Which of these 11 crystals that contain indium reaches a maximum zone-centre phonon frequency without LO shift of 251.17 cm⁻¹ (within 20.00 cm⁻¹)? We check one candidate after another with LDA calculations in GPAW 26.7.0.

For each candidate, the bulk modulus is already known from earlier calculations:

| candidate | bulk modulus (GPa) |
|---|---|
| In3AsP2 (Imm2) | 68.6 |
| InAlSb2 (P-4m2) | 52.6 |
| NaInF4 (R-3m) | 77.4 |
| InBP2 (P-4m2) | 106.8 |
| ScInN2 (R-3m) | 211.5 |
| In4AsP3 (I-42m) | 69.0 |
| InAs (zinc blende) | 61.4 |
| AlIn2AsP2 (I-4m2) | 73.7 |
| In3As2P (I-4m2) | 64.1 |
| AlInO3 (R32) | 217.9 |
| InAs (wurtzite) | 61.2 |

In earlier results for crystals that contain indium, the crystals with a higher maximum zone-centre phonon frequency without LO shift were mostly the ones with a higher bulk modulus, so we use the bulk modulus to guide the search.

Starting with InAs (zinc blende), we get 215.10 cm⁻¹. Since that falls short, we go for a higher bulk modulus. AlIn2AsP2, with a bulk modulus of 73.7 GPa, gives 403.77 cm⁻¹. From the last two results, a straight line suggests a bulk modulus of about 63.8 GPa. Among the remaining crystals, In3As2P with 64.1 GPa is closest. It gives 304.76 cm⁻¹. After three runs, the search ends without a hit. The results and the search rule point to a bulk modulus between 61.4 GPa and 64.1 GPa for the crystal we are after, and no candidate left on the list sits there. Closest result: InAs (zinc blende), with 215.10 cm⁻¹.